Question: which of 15 crystals that contain aluminium has a density of 8.6 g/cm³, within 0.2 g/cm³? The density is calculated for one candidate at a time with PBEsol in VASP 6.6.1.

For guidance, the table gives the already known mean atomic mass of every candidate.

```
candidate   structure  mean atomic mass (u)
Al3Fe2Ni3        Amm2                  46.1
Zn3Al        P6_3/mmc                  55.8
Al2GaF9         P-3m1                  24.6
Al2Ga3Sb4P       Imm2                  78.1
GdAlGa2O6          R3                  42.0
Sc2AlGaSb4       P3m1                  84.2
MgAl             Imma                  25.6
LaScAl4         F-43m                  48.6
LaAl6          P4/nbm                  43.0
LuTa2AlO8          P2                  57.7
Al2GaInN4        P3m1                  36.8
Sc2TiAlO6       Fm-3m                  26.1
AlAuSeO        P4/nmm                  79.7
LaYAl2O6           R3                  37.8
Al2FeCo4W        R-3m                  66.2
```

Within crystals that contain aluminium, the mean atomic mass and the density have tended to rise together: those with a higher mean atomic mass mostly have a higher density. This informs the choice.

LaYAl2O6 was calculated first and gives 5.4 g/cm³.

Next, Al2FeCo4W, picked for its higher mean atomic mass of 66.2 u because the last value was too low. It returns 9.3 g/cm³.

Linear estimate from the last two results: a mean atomic mass of about 61.1 u. The closest candidate left is LuTa2AlO8, at 57.7 u, which yields 8.6 g/cm³.

Target of 8.6 g/cm³ met. This crystal is the one the search was after.